**Tuning the lattice parameter c of Cu6RhIr (P-6m2) by pressure**

The task is to find the pressure at which Cu6RhIr (P-6m2) has a lattice parameter c of 4.140 Å, within 0.004 Å. The runs use PBEsol in GPAW 26.7.0. Only the following settings are available: 0, 4, 8 and 12 GPa.

First run: 0 GPa, giving 4.191 Å. Because pressure usually shortens the lattice parameters and the current value is too high, the next setting to try is 8 GPa. This yields 4.138 Å.

That meets the tolerance, and the search stops after two runs. For exactly 4.140 Å, interpolation gives about 7.70 GPa.